Calculations with PET-MAD-S 1.6 in UPET locate the biaxial strain in the (11-20) plane that brings the volume per atom of Ti2Al3C4 (P6_3/mmc) to 10.953 Å³, within 0.010 Å³. The runs are restricted to -0.5, 0, +0.5 and +1 %.

Run one, at 0 %, gives 10.781 Å³. It is known that stretching a crystal usually gives it more volume. As the value obtained so far is too low, +0.5 % is chosen next and yields 10.865 Å³.

By a straight line through the two latest runs, the target lies at about +1.02 %, so +1 % is next, giving 10.948 Å³. The target of 10.953 Å³ is thus met within the tolerance.

The table below gives every run in sequence.

| strain (%) | volume per atom (Å³) |
|---|---|
| 0 | 10.781 |
| 0.5 | 10.865 |
| 1 | 10.948 |